We look for the biaxial strain in the (001) plane that gives CdSe (zinc blende) a density of 5.796 g/cm³, within 0.006 g/cm³, using bond-order calculations in LAMMPS. You may choose from -1, 0, +1 and +2 %, and no other settings are possible.

The search begins at 0 %, which gives 5.758 g/cm³.

So far the result is too low, and it is known that stretching a crystal usually lowers its density. The search therefore continues with -1 % and obtains 5.800 g/cm³.

Since this is within the tolerance, no further runs are needed. In total the search took two runs.